This section follows a search for the biaxial strain in the (110) plane that gives CoSi2 (fluorite) a mean nearest-neighbour distance of 2.3121 Å, within 0.0005 Å, the mean nearest-neighbour distance being calculated with r2SCAN in the unnamed code. Runs are possible at no settings other than 0, +1, +2 and +3 %, so the question can be answered only to within the spacing of this set.

At 0 %, the starting point, the result is 2.3014 Å.

It is known that stretching a crystal usually moves its atoms apart. With the current value too low, this fixes the side on which the search must continue, and the run with +1 % returned 2.3048 Å.

The last two runs, joined by a straight line, suggest that the target is reached at about +3.1 %. We therefore take +3 %, the nearest setting, and obtain 2.3120 Å.

This lies within the tolerance, and the search ends here.